The question is which biaxial strain in the (10-10) plane brings the in-plane stress of BiFeO3 (R3c) to 1.1 GPa within 0.2 GPa. It is answered by runs with HSE06 in the unnamed code. The available settings are limited to -2, -1, +1 and +2 %.

At -2 %, the first calculation gives -2.8 GPa. So far the value is too low. It is known that more stretching needs more tensile stress. This points to +1 % as the next setting. The result is 1.1 GPa. The result is close enough to the target. No further runs are needed.